## Screening nitrogen-doped crystals for a target substitution energy

PBE calculations in the unnamed plane-wave code, one candidate at a time, seek a substitution energy of 2.5 eV (within 0.2 eV) among 14 nitrogen-doped crystals. Values of change in volume per atom for the candidates, taken from earlier calculations:

\begin{tabular}{lrrr}
\hline
candidate & crystal structure & defect & change in volume (\%) \\
\hline
LaYGeO5 & Pc & N-doped, cell of 32 atoms & 1.2 \\
LaHf2AgO6 & Pmn2\_1 & N-doped, cell of 40 atoms & 0.4 \\
TiSi2O6 & C2 & N-doped, cell of 36 atoms & 0.9 \\
Si2GeC & P3m1 & N-doped, cell of 48 atoms & 1.0 \\
MgZn2O3 & Pmm2 & N-doped, cell of 48 atoms & 0.4 \\
Ba2HfTiO6 & Amm2 & N-doped, cell of 40 atoms & 0.2 \\
HfTa3C4 & R-3m & N-doped, +3\% biaxial strain in the (111) plane, cell of 32 atoms & -0.1 \\
Hf2W2C3 & R-3m & N-doped, cell of 28 atoms & -0.2 \\
CuO & P4\_2/mmc & N-doped, cell of 32 atoms & -0.4 \\
In2PO5 & P-1 & N-doped, cell of 32 atoms & 0.0 \\
Hf2TiSnO8 & P2 & N-doped, cell of 48 atoms & 0.5 \\
LaGd3O6 & Pm & N-doped, cell of 30 atoms & 0.5 \\
Mn3O4 & I4\_1/amd & N-doped, cell of 28 atoms & -1.9 \\
MgZn3O4 & R-3m & N-doped, cell of 32 atoms & 0.0 \\
\hline
\end{tabular}

In earlier results for nitrogen-doped crystals, the substitution energy is mostly higher where the change in volume per atom is larger. Candidates are chosen accordingly. The first candidate is N-doped MgZn2O3, with a substitution energy of 5.2 eV. To bring the value down, N-doped CuO with a smaller change in volume per atom (−0.4 %) is calculated next: 2.6 eV. The value falls inside the tolerance, so the search stops with this crystal.